The question addressed here is what pressure gives SnSb2O4 (R-3m) a lattice parameter c of 30.638 Å, allowing a deviation of 0.040 Å. It is answered by calculations with r2SCAN+D3(BJ) in the unnamed code. Results can be obtained at 0, 0.5, 1 and 2 GPa, but not at intermediate or further settings.

At 1 GPa, the initial calculation yields 30.192 Å.

The result up to this point is too low. Given that pressure usually shortens the lattice parameters, the setting 0.5 GPa is taken next, and it gives 30.376 Å.

From a linear estimate based on the last two runs, about −0.21 GPa is expected to give the target. The calculation is therefore run at 0 GPa and returns 30.636 Å.

The result is within the tolerance, so no further runs are needed. The search required three runs in total.